Which of the 12 crystals of space group R3 reaches a band gap of 1.775 eV, within 0.100 eV? We answer this by calculating candidates one at a time with AM05 in VASP. We did not relax the structures with the same method. They had been relaxed with PBE before these calculations. The candidates and their known mean atomic mass are listed in the table.

<table>
<tr><th>candidate</th><th>mean atomic mass (u)</th></tr>
<tr><td>ZnCdGe2O6</td><td>41.9</td></tr>
<tr><td>AlFeBi2O6</td><td>59.7</td></tr>
<tr><td>LaSc2GaO6</td><td>39.5</td></tr>
<tr><td>LaGaB2O6</td><td>32.6</td></tr>
<tr><td>Li2TaNbO6</td><td>38.4</td></tr>
<tr><td>Mn2NiSnO6</td><td>38.3</td></tr>
<tr><td>Ni4SiGe3</td><td>60.1</td></tr>
<tr><td>Pt4SiGe3</td><td>128.3</td></tr>
<tr><td>MgZnSiGeO6</td><td>28.6</td></tr>
<tr><td>LaGaIn2O6</td><td>53.4</td></tr>
<tr><td>Ni4Si3Ge</td><td>49.0</td></tr>
<tr><td>Hf6W6BiSb3</td><td>171.8</td></tr>
</table>

We let earlier results guide the search. For crystals of space group R3, those with a higher mean atomic mass have mostly shown a smaller band gap. We started with LaSc2GaO6, which gives 4.263 eV. Too high. We therefore moved to a higher mean atomic mass and took Pt4SiGe3, with 128.3 u. It yields 0.000 eV. This falls short of the target. A candidate with a lower mean atomic mass is needed, and Ni4SiGe3, with a mean atomic mass of 60.1 u, gives 0.000 eV. The result is below the target, which points to a crystal with a lower mean atomic mass. Next is ZnCdGe2O6 (41.9 u), giving 1.823 eV. The result lies close enough to 1.775 eV, which makes this crystal the one we wanted. The search ended after four runs.